Candidates: 8 films that contain tellurium. The ionisation energy of each is calculated in turn with LDA in VASP until one reaches 5.8 eV within 0.1 eV.

Band gap for each candidate, from earlier calculations:

```
candidate,crystal structure,film,band gap (eV)
Zn2CdHg2Te5(010),Cm,6.6 Å,1.2
Bi2TeO2(100),I4/mmm,3.9 Å,0.8
Zn5TeS4(100),I-4m2,7.7 Å,1.4
Cd2TeS(11-20),P3m1,4.3 Å,2.2
InTlTe2(101),I4/mcm,5.4 Å,0.9
CdPbTe2(11-20),R-3m,8.7 Å,0.4
ZnCd2Hg3Te6(010),Cm,13.5 Å,0.8
GaIn3Te4(100),I-42m,4.1 Å,0.3
```

Among films that contain tellurium, band gap and ionisation energy mostly rise together in earlier results: a larger band gap goes with a higher ionisation energy. The search uses this.

1. GaIn3Te4(100) is calculated first. Its ionisation energy is 5.0 eV.
2. The result is below the target, so the next candidate has a larger band gap: Zn5TeS4(100), at 1.4 eV. It gives 5.2 eV.
3. Since the value falls short of the target, Cd2TeS(11-20) is chosen next for its larger band gap of 2.2 eV. Result: 6.0 eV.

The band gap window set by the results and the search rule, 1.4 eV to 2.2 eV, contains no untried candidate, so the search ends without a match. The closest result was for Cd2TeS(11-20), which gave 6.0 eV.